Matching a wanted band gap within crystals of space group Cm

Which of 13 crystals of space group Cm has a band gap of 2.9 eV, within 0.1 eV? The band gap is calculated with WC in GPAW, one candidate at a time. Structures had been relaxed with PBEsol before these calculations.

Each candidate's mean atomic mass is known beforehand and listed below.

```
candidate,mean atomic mass (u)
Zn2SO,44.7
AlGa2B3N6,23.6
Ga5InN6,45.6
Cd4Te2SeS,102.0
AlGa2InO6,37.7
Hg4Te2SeS,146.1
Ga3InO6,42.0
WMo2TeO12,43.5
Si5GePb2,78.4
Zn4Te2SeS,78.5
In4NiAg6Au,113.5
Si9Ge2Sn,43.1
TaVSi2Ge2,72.2
```

Among crystals of space group Cm, those with a higher mean atomic mass have mostly had a smaller band gap in earlier results, and the choice of candidates follows this.

For WMo2TeO12, the first candidate, the band gap is 0.8 eV. The result is too low, so AlGa2B3N6 follows, with a lower mean atomic mass of 23.6 u. It yields 2.9 eV. The value falls inside the tolerance, so the search stops with this crystal.